The band gap of PtSnS4 (C2/m) is to reach 0.878 eV, within 0.007 eV, by a suitable choice of strain along [001] under uniaxial stress. Calculations with PBE+D3(BJ) in VASP find it. The search is restricted to -1.5, 0, +1.5 and +3 %, since no other settings can be run.

A first run at 0 % yields 0.996 eV. One run above the target fixes no direction, so a second is made at +3 %, giving 0.877 eV. This matches 0.878 eV within the tolerance, which ends the search. To hit 0.878 eV exactly, interpolation between the runs suggests about +2.97 %.